For HgSe (P3_221), the biaxial strain in the (0001) plane giving a band gap of 1.25 eV within 0.01 eV is located by calculations with HSEsol in VASP 6.6.1. Structural relaxation preceded these calculations and was carried out with PBE+D3(BJ). Calculations are available only at the following settings: 0, +0.75, +1.5 and +2.25 %.

The search starts at 0 %, with a result of 1.14 eV. The first run used the extreme setting at one end of the available range, and its value was already too low. Only settings on one side of it could therefore raise the value, and the next run used +1.5 %, which gave 1.21 eV. A linear estimate based on the last two runs points to about +2.36 %, and the nearest available setting, +2.25 %, yields 1.25 eV. This is within the tolerance, and the search was stopped after three runs.